The question considered here is which of 11 crystals of space group R-3m that contain platinum reaches an elastic constant C13 of 85 GPa to within 3 GPa. Calculations in MACE with MACE-MPA-0 address it, candidate by candidate.

Earlier calculations provide the formation energy for every candidate. These values are collected below.

| candidate | formation energy (eV/atom) |
|---|---|
| Ti2Co3Pt3 | -0.57 |
| NiAgPt2 | -0.03 |
| NiCu2Pt | -0.03 |
| MnCoPt6 | -0.01 |
| Ti2FePt3 | -0.52 |
| Mg2ZnPt3 | -0.67 |
| CsPt2S3 | -0.71 |
| Fe2Ni2Pt | -0.01 |
| Co2PtRh | 0.02 |
| Pd2Pt3 | -0.03 |
| Cu4Pt | -0.05 |

For crystals of space group R-3m that contain platinum, previous results suggest that the formation energy and the elastic constant C13 tend to rise together: those with a higher formation energy mostly have a higher elastic constant C13. This serves as a guide in the present search. For Pd2Pt3, the first crystal considered, the elastic constant C13 comes out as 153 GPa. Since the result exceeds the target, the next candidate is chosen with a lower formation energy. This is Ti2Co3Pt3, with a formation energy of -0.57 eV/atom, and its calculation yields 136 GPa. This value is too high, so a crystal with a lower formation energy is considered next: CsPt2S3, whose formation energy is -0.71 eV/atom. It gives 18 GPa. Drawing a straight line through the two most recent results, the target corresponds to a formation energy of roughly -0.63 eV/atom. Among the candidates left, Mg2ZnPt3, with -0.67 eV/atom, lies closest, and its calculation gives 83 GPa. The deviation from the target lies within the tolerance. This crystal is accordingly the one sought, found after four runs.